## Matching the density of ScGaSiGeO7 (P1) to a goal through the biaxial strain in the (001) plane

Using r2SCAN in the unnamed plane-wave code, we look for the biaxial strain in the (001) plane that brings the density of ScGaSiGeO7 (P1) to 4.54 g/cm³, with a tolerance of 0.01 g/cm³. The available settings are limited to -3, -2, -1 and 0 %.

The first calculation is done at 0 %. It comes out at 4.39 g/cm³.

Our current value is too low, and stretching a crystal usually lowers its density. The search therefore moves to -1 %, which gives 4.44 g/cm³.

A linear estimate from the last two runs points to about -3.0 %. The nearest setting we can use is -3 %, and it gives 4.54 g/cm³.

The result falls within the tolerance, so the search is finished after three runs.